Goal: the pressure at which La2BeSb2Te (P-6m2) has a lattice parameter a of 4.6286 Å, within 0.0100 Å. Calculations with r2SCAN in the unnamed plane-wave code. The settings are limited to 0, 1.5, 3 and 6 GPa.

Start at 0 GPa, giving 4.7854 Å.

Value too high. Because pressure usually shortens the lattice parameters, the search moves to 1.5 GPa. Result: 4.7006 Å.

A straight line through the last two results points to about 2.8 GPa. 3 GPa is the nearest setting and gives 4.6249 Å.

This lies within tolerance. No further runs are needed.